Runs with PBEsol in VASP 6.6.1 are used to find the strain along [100] under uniaxial stress at which HfNbN2 (P4/mmm) has a volume per atom of 10.927 Å³, to within 0.006 Å³. Calculations are available only at the following settings: -1, 0, +1 and +2 %.

The first run, at 0 %, gives 10.908 Å³. The next run uses +2 % and gives 10.976 Å³. This choice follows from the value so far being too low, since stretching a crystal usually gives it more volume. The last two runs, joined by a straight line, point to about +0.6 %. The nearest setting that can be used is +1 %, giving 10.940 Å³. The search ends without a suitable setting. The target of 10.927 Å³ lies between the results for the adjacent settings 0 % and +1 %, yet both fall outside the tolerance. The closer of the two is +1 %, with 10.940 Å³. A straight line between them reaches the target at roughly +0.6 %.